Find the biaxial strain in the (11-20) plane for which the Fermi velocity of NbTe (NiAs type) equals 4.37 ×10⁵ m/s, within 0.04 ×10⁵ m/s. The calculations use r2SCAN and run in GPAW. The runs can be done at -1, 0, +1 and +2 %. No other settings are possible.

Start with 0 %. The calculation returns 4.18 ×10⁵ m/s.

Too low. With one point we cannot tell which way to move. So we try -1 %. The result is 4.36 ×10⁵ m/s.

This value is close enough to the target of 4.37 ×10⁵ m/s. The search stops here.